Using PET-MAD-S 1.6 in UPET, we look for the pressure that brings the lattice parameter b of CdCoB2 (Amm2) to 2.7576 Å, within 0.0030 Å. Keep in mind, though, that runs are possible at 0, 2.5, 5 and 7.5 GPa and nowhere in between.

Our opening run at 0 GPa yields 2.7802 Å.

The value so far is too high, and since pressure usually shortens the lattice parameters, the next setting to try is 2.5 GPa, which gives 2.7591 Å.

That result is within the tolerance, and the search ends.